**Searching crystals that contain iridium for a given formation energy**

I searched 11 crystals that contain iridium for a formation energy of -0.443 eV/atom, with a tolerance of 0.040 eV/atom, calculating one candidate at a time with r2SCAN in VASP. I started from the mean atomic mass, which is known for all candidates:

| candidate | structure | mean atomic mass (u) |
|---|---|---|
| Co2Cu3IrWMo | Pm | 98 |
| Pt3IrSi4 | Cm | 111 |
| PdIrSi2 | Pmn2_1 | 89 |
| Al6CoPtIr4 | P4/mmm | 99 |
| NiPt2IrSi4 | Pm | 94 |
| NbPtIrW5 | Pmm2 | 175 |
| Ti4Ni3IrSi4 | Pm | 56 |
| IrSnSe | P2_1/c | 130 |
| RhIr3Sb4Se4 | R3 | 124 |
| Pt6RhIr | P-6m2 | 183 |
| IrRu6 | P-3m1 | 114 |

In earlier results for crystals that contain iridium, the ones with a higher mean atomic mass mostly had a higher formation energy, which is what I used here. I started with RhIr3Sb4Se4, which gives -0.581 eV/atom. To bring the value up, IrSnSe is chosen for its higher mean atomic mass (130 u). Result: -0.468 eV/atom. So this crystal is the answer, after two runs.